Finding the strain along [110] under uniaxial stress that gives Ba4Sb2O (I4/mmm) the wanted volume per atom

The question here is at which strain along [110] under uniaxial stress the volume per atom of Ba4Sb2O (I4/mmm) reaches 36.59 Å³, within 0.06 Å³. We answer it with MACE-MPA-0 calculations in MACE. Only a fixed set of settings is available for runs, namely -3, -1.5, 0, +1.5 and +3 %.

At 0 %, the first calculation gives 37.18 Å³. Running -1.5 % next gives 36.89 Å³. The choice of side comes from the fact that stretching a crystal usually gives it more volume, and the value before it was too high. From a straight line through the last two points, the target should be at roughly -3.1 %. At -3 %, the nearest setting, we get 36.62 Å³. That lands within the tolerance, so we are done after three runs.